The task is to find which of 14 crystals that contain lithium has an effective electron mass of 0.763 mₑ, within 0.020 mₑ. The effective electron mass is calculated for one candidate at a time with r2SCAN+D3(BJ) in GPAW. The calculations used structures previously relaxed with PBEsol. The band gap of each candidate is known from earlier calculations and is listed below.

| candidate | band gap (eV) |
|---|---|
| Li2ZnSnS4 (I-42m) | 2.288 |
| LiZnAlF6 (P312) | 6.592 |
| Li2S (antifluorite) | 3.859 |
| Li2CO3 (C2/m) | 5.167 |
| Li2AlGaTe4 (I-4) | 2.017 |
| Na3LiC2O6 (Cm) | 4.625 |
| NaLi3C2O6 (C2/m) | 4.933 |
| Li2CuBr3 (P-3m1) | 2.689 |
| NaLiCO3 (C2/m) | 5.092 |
| LiAlO2 (R-3m) | 7.395 |
| LiGaTe2 (I-42d) | 2.044 |
| LiGa2AgTe4 (I-4) | 1.523 |
| Li2Te (antifluorite) | 2.897 |
| LiAlTe2 (I-42d) | 2.715 |

Within crystals that contain lithium, earlier results associate a larger band gap mostly with a larger effective electron mass, which guides the choice.

1. The first calculation, for Li2ZnSnS4, gives 0.290 mₑ.
2. As the result lies below the target, Na3LiC2O6 is chosen next for its larger band gap of 4.625 eV. It yields 0.665 mₑ.
3. Joining the two latest results by a straight line gives a band gap of roughly 5.236 eV for the target. Among those left, Li2CO3, with 5.167 eV, lies nearest. Its result is 1.727 mₑ.
4. The last two results, taken on a straight line, reach the target at a band gap of approximately 4.675 eV. The candidate closest to this value is NaLi3C2O6 (4.933 eV), for which the result is 0.775 mₑ.

The result agrees with the target of 0.763 mₑ within the tolerance, and this crystal is therefore the one that was sought.